At which biaxial strain in its plane does the film height of PtSnSe4 (single layer) equal 2.996 Å, within 0.006 Å? Calculations with PBE in CP2K settle it. Only -1.2, 0, +1.2 and +2.4 % can be used. Other settings are not available for runs.

At 0 %, the first calculation gives 3.036 Å.

Too high so far. To find the direction, the next run is at +1.2 %. The result is 2.998 Å. This lies within the tolerance. The search took two runs.